Determination of the biaxial strain in its plane that sets the mean nearest-neighbour distance of MoTe2 (single layer)

Target: a mean nearest-neighbour distance of 2.7707 Å for MoTe2 (single layer), within 0.0040 Å. Variable: biaxial strain in its plane. Method: Stillinger-Weber in LAMMPS. For this search, runs are limited to 0, +1.5, +3 and +6 %.

The first run, at 0 %, gives 2.7312 Å. The current value is too low. Since stretching a crystal usually moves its atoms apart, the next run moves to +3 %, which gives 2.7730 Å.

This is within the tolerance of the target, and the search stops after two runs. Between the runs, the interpolated setting for exactly 2.7707 Å is about +2.83 %.